To determine the pressure that gives Sc2AlP3 (P-6m2) a lattice parameter a of 3.54 Å (within 0.01 Å), I performed calculations with PBEsol in VASP. Calculations are available only at the following settings: 0, 2.5, 5 and 10 GPa.

I started the search at 0 GPa, where the value comes out as 3.65 Å. It is known that pressure usually shortens the lattice parameters. With the current value too high, this points me towards 5 GPa, where the result is 3.59 Å. A straight line through the last two runs reaches the target at about 9.2 GPa. The nearest available setting is 10 GPa, and there I obtain 3.54 Å. This meets the target of 3.54 Å within the tolerance, which concludes the search.